**Search for the strain along [100] under uniaxial stress that sets the volume per atom of Sr4In2PN (Amm2)**

Using PET-OMAD-S in UPET, runs at several settings of the strain along [100] under uniaxial stress are made until the volume per atom of Sr4In2PN (Amm2) lies within 0.020 Å³ of 28.931 Å³. Calculations are available only at -2, -1, 0, +1 and +2 %.

The first run, at 0 %, gives 29.041 Å³. The value so far is too high. Since stretching a crystal usually gives it more volume, the next setting is -2 %, which gives 28.861 Å³. The last two runs, joined by a straight line, point to about -1.2 %. At -1 %, the nearest available setting, the result is 28.944 Å³. This meets the target of 28.931 Å³ within the tolerance, and no further runs are needed.

Below, the runs described in this section are listed in the order of execution.

```
strain (%)	volume per atom (Å³)
0	29.041
-2	28.861
-1	28.944
```